Task: search 13 point defects in crystals that contain niobium for a defect formation energy of 1.1 eV within 0.1 eV, running SevenNet-0 in SevenNet 0.13.0 for one candidate at a time.

Below, outward shift of the neighbours for each candidate, taken from earlier calculations.

| candidate | crystal structure | defect | mean outward shift of neighbours (Å) |
|---|---|---|---|
| NbWC2 | P-6m2 | W vacancy, cell of 31 atoms | 0.01 |
| TiNb2MoN4 | P-6m2 | Nb vacancy, cell of 31 atoms | 0.04 |
| NbSi5C6 | P3m1 | C vacancy (site 2 of 6), cell of 47 atoms | 0.04 |
| NbH2 | fluorite | Nb vacancy, cell of 47 atoms | −0.08 |
| LaYNb2O8 | C2 | O vacancy (site 3 of 4), cell of 23 atoms | 0.18 |
| NbC | NiAs type | Nb vacancy, cell of 35 atoms | 0.09 |
| TiNbAl6 | C2/m | Al vacancy (next to 8 Al, 1 Nb and 3 Ti), cell of 23 atoms | −0.04 |
| TaNbB2O8 | I-4m2 | Ta-on-B antisite (site 2 of 2), cell of 48 atoms | 0.32 |
| TaNbP4 | Cm | P-on-Ta antisite, cell of 36 atoms | 0.07 |
| TaNb4N5 | P-6m2 | N vacancy (site 3 of 3), cell of 39 atoms | 0.02 |
| Nb3Pt | Pm-3n | Pt vacancy, cell of 31 atoms | −0.04 |
| HfTa2Nb2C5 | Cm | C vacancy (site 1 of 5), cell of 29 atoms | 0.08 |
| YNbO4 | P2/c | Y-on-Nb antisite, cell of 24 atoms | 0.25 |

Earlier results for point defects in crystals that contain niobium show that a larger outward shift of the neighbours mostly goes with a higher defect formation energy. This guides the choice.

1. Calculating the N vacancy in TaNb4N5 first yields a defect formation energy of 3.2 eV.
2. To bring the value down, we choose a smaller outward shift of the neighbours. The Al vacancy in TiNbAl6 has −0.04 Å and gives 1.4 eV.
3. Since the value is too high, the Nb vacancy in NbH2 follows, its outward shift of the neighbours being smaller at −0.08 Å. It yields 1.1 eV.

This is the crystal sought, found after three runs.